### Searching crystals that contain indium for a wanted band gap

Using VASP with r2SCAN, candidates from 16 crystals that contain indium are calculated one by one until the band gap matches 4.09 eV within 0.08 eV.

Below, the known mean atomic mass of each candidate is listed:

```
candidate        structure  mean atomic mass (u)
InAu4Bi                 R3                   185
GaIn3P4              I-43m                    67
Ga3InTl4Se8          P-42m                   111
In2CuAgAu             P3m1                   120
In2HgTe4               I-4                   134
In4As3P               Pmm2                    89
YInN2               P4/mmm                    58
InS                 I4/mcm                    73
Al3GaIn2N6            P31m                    39
AlInPt6             P4/mmm                   164
Al8In2Sb4AsP5           Cm                    58
YSc2InN4              Pmm2                    44
Ga2In2Te3Se           Pmm2                   104
CaIn2          cubic Laves                    90
Na2InH4ClO4         P4/nmm                    22
Al2GaInSbAsP2           Cm                    62
```

Among crystals that contain indium, earlier results show that a higher mean atomic mass mostly goes with a smaller band gap. We use this to choose the next candidate.

First, In2CuAgAu is calculated, giving 0.00 eV.

That is too low, so the next candidate should have a lower mean atomic mass: Na2InH4ClO4, with 22 u. It gives 4.06 eV.

Since the result lies within the tolerance, the search is over and this crystal is the one sought.